# Search over strain along [0001] under uniaxial stress for a given density in Sc4AlN5 (R-3m)

This section looks for the strain along [0001] under uniaxial stress at which the density of Sc4AlN5 (R-3m) is 4.241 g/cm³, within 0.007 g/cm³. All runs use PET-MAD-S 1.6 in UPET 0.3.1. Calculations can be carried out only at the following settings: -2.4, -1.2, 0, +1.2 and +2.4 %.

The first run, at 0 %, gives 4.317 g/cm³. At this stage the value is too high. Given that stretching a crystal usually lowers its density, +2.4 % is the setting to try next, and it gives 4.244 g/cm³. The search is complete, since this value is within the tolerance.